Which of 10 crystals of space group R-3m has an elastic constant C33 of 387.32 GPa, within 10.00 GPa? We calculate the elastic constant C33 candidate by candidate with SevenNet-l3i5 in SevenNet. Earlier calculations give the volume per atom for every candidate, as the following table shows.

| candidate | volume per atom (Å³) |
|---|---|
| ZrMoN2 | 11.43 |
| Mg2Pt3O8 | 12.16 |
| TiCrC2 | 9.24 |
| SrSnF4 | 16.81 |
| In2SbP | 25.05 |
| NbAlO2 | 10.14 |
| MgZn4Cd3O8 | 11.46 |
| AlInTe2 | 29.33 |
| Zr4SiO10 | 10.74 |
| Sn2SeS3 | 25.43 |

Among crystals of space group R-3m, a larger volume per atom has mostly gone together with a lower elastic constant C33 in earlier results, and the search makes use of this.

1. The search opens with ZrMoN2. Its elastic constant C33 is 284.32 GPa.
2. This is too low, so we take a crystal with a smaller volume per atom next: TiCrC2, whose volume per atom is 9.24 Å³. It gives 385.26 GPa.

The value meets the target of 387.32 GPa within the tolerance, so this crystal is the one we want.